### The electron affinity of films that contain oxygen and a search for a target value

Using the unnamed code with PBE, the electron affinity is calculated for one candidate at a time, to find which of 16 films that contain oxygen has a value of 1.6 eV, within 0.1 eV.

The table below lists the mean nearest-neighbour distance of each candidate, taken from earlier calculations.

\begin{tabular}{lrrr}
\hline
candidate & crystal structure & film & mean nearest-neighbour distance (Å) \\
\hline
Mg3ZnO4(11-20) & R-3m & 7.6 Å & 2.0498 \\
SiGeO4(001) & P2\_1 & 7.1 Å & 1.6342 \\
SnO2(0001) & P3\_221 & 10.6 Å & 1.9580 \\
CuScO2(11-20) & P6\_3/mmc & 8.1 Å & 1.8914 \\
AlGaO3(100) & C2/m & 17.9 Å & 1.8210 \\
ZrO2(100) & P4\_2/nmc & 9.1 Å & 2.0648 \\
CdSO4(100) & Pmn2\_1 & 6.6 Å & 1.6172 \\
Mg2ZnO3(001) & Immm & 18.2 Å & 2.0875 \\
AlInCu2O4(11-20) & P-3m1 & 6.2 Å & 1.8670 \\
Ba2MnO3(001) & C2/c & 19.0 Å & 2.2097 \\
MgZnCd2S2O2(110) & Amm2 & 7.0 Å & 2.0706 \\
TaAlN2O(010) & Cc & 9.2 Å & 1.8117 \\
HfO2(110) & P4\_2/mnm & 13.8 Å & 2.0245 \\
Y2ScAlO6(11-20) & P-6m2 & 3.5 Å & 1.9586 \\
SrMgO2(001) & Pnma & 5.7 Å & 2.0256 \\
Zn3GeO4(11-20) & R3m & 5.1 Å & 1.8993 \\
\hline
\end{tabular}

Among films that contain oxygen, the electron affinity has mostly been found to decrease as the mean nearest-neighbour distance becomes larger in earlier results, so this helped decide which candidate to try next. For the first candidate, ZrO2(100), the calculated electron affinity is 2.2 eV. The result lies above the target, so Mg2ZnO3(001) is tried next, as its mean nearest-neighbour distance is larger (2.0875 Å). It gives 2.9 eV. The result for Mg2ZnO3(001) moved away from the target, against the rule of thumb, so the mean nearest-neighbour distance is not all that counts. The search goes on from here. Since the result is above the target, a crystal with a larger mean nearest-neighbour distance is chosen next. This is Ba2MnO3(001), whose mean nearest-neighbour distance is 2.2097 Å, and it gives 1.6 eV. This is within the tolerance of the target, so this crystal is the one that was looked for.